Which of 11 crystals of space group P3m1 has a maximum zone-centre phonon frequency without LO shift of 596.48 cm⁻¹, within 20.00 cm⁻¹? The maximum zone-centre phonon frequency without LO shift is calculated with PBEsol in Quantum ESPRESSO, one candidate at a time. Values of the bulk modulus for all candidates, known from earlier calculations, are given here.

```
candidate  bulk modulus (GPa)
Zn2BeSeS2                  78
HgCdTe2                    42
Al3As2P                    77
MgZn5Te6                   48
Zn2CdS3                    71
MgCdTe2                    39
CdGeN2                    129
BaAlSiH                    54
LaAlInN3                  162
MgZnCd2O4                 108
GaInBP3                    87
```

Earlier data on crystals of space group P3m1 show a tendency that helps here. Those with a higher bulk modulus mostly also have a higher maximum zone-centre phonon frequency without LO shift, and the next candidate is chosen accordingly. First calculated is GaInBP3, and the result is 720.90 cm⁻¹. That is too high, so the next candidate has a lower bulk modulus: Zn2CdS3, with 71 GPa. It gives 339.90 cm⁻¹. The last two points, on a straight line, reach the target at a bulk modulus near 82 GPa. The nearest candidate still untried is Zn2BeSeS2 (78 GPa), which gives 582.63 cm⁻¹. At 582.63 cm⁻¹, the value for Zn2BeSeS2 is close enough to 596.48 cm⁻¹, so the search is complete after three runs.